The biaxial strain in the (110) plane at which the density of ThSb2 (P4/nmm) attains 9.31 g/cm³, to within 0.02 g/cm³, is to be determined. For this purpose, calculations are carried out with PBEsol using the unnamed plane-wave code. The settings open to calculation are restricted to -0.75, 0, +0.75 and +1.5 %.

A value of 9.21 g/cm³ results from the first run, at 0 %. Because the current result is too low and stretching a crystal usually lowers its density, the search proceeds to -0.75 %. The value found there is 9.31 g/cm³. The tolerance is thereby met, and no further runs are needed.